**Which of the crystals that contain germanium meets the maximum zone-centre phonon frequency without LO shift target**

Goal: find which of 15 crystals that contain germanium has a maximum zone-centre phonon frequency without LO shift of 795.4 cm⁻¹, within 20.0 cm⁻¹. The maximum zone-centre phonon frequency without LO shift is calculated for one candidate at a time with PBEsol in the unnamed code.

Candidates with their known mean atomic mass:

```
candidate            mean atomic mass (u)
CaCdGeP2 (P6_3mc)                    57.4
GeSnTe2 (Cm)                        111.6
LaCd2Ge2 (P-3m1)                    101.8
MgGeSe3 (R-3)                        66.8
Ge3C (P3m1)                          57.5
Ge3Pb (P3m1)                        106.3
CaGe3Se2S2 (P4/mmm)                  60.0
Si2GeSnC2 (P3m1)                     45.3
MnCo2Ge (Heusler)                    61.4
Ge8Te4SeS3 (R-3m)                    79.2
GaIr3Ge2 (P6/mmm)                   131.9
YPt2Ge2 (P4/nmm)                    124.9
NiGe (Pnma)                          65.7
NiPdGe (Pmn2_1)                      79.2
La2SiGeO7 (Cm)                       44.6
```

The choice follows earlier results for crystals that contain germanium: those with a higher mean atomic mass mostly have a lower maximum zone-centre phonon frequency without LO shift.

Starting with GaIr3Ge2: 277.4 cm⁻¹. Since the value is too low, MgGeSe3 is tried next for its lower mean atomic mass of 66.8 u. It gives 261.3 cm⁻¹. The result for MgGeSe3 moved away from the target, against the rule of thumb, so the mean atomic mass is not all that counts. The search goes on. To raise the result, the next crystal has a lower mean atomic mass: La2SiGeO7, at 44.6 u. Its calculation gives 946.8 cm⁻¹. Linear estimate from the last two results: a mean atomic mass of about 49.5 u. Next is Si2GeSnC2 (45.3 u), the closest left, with 789.0 cm⁻¹. That matches the target of 795.4 cm⁻¹ within the tolerance. Search done after four runs.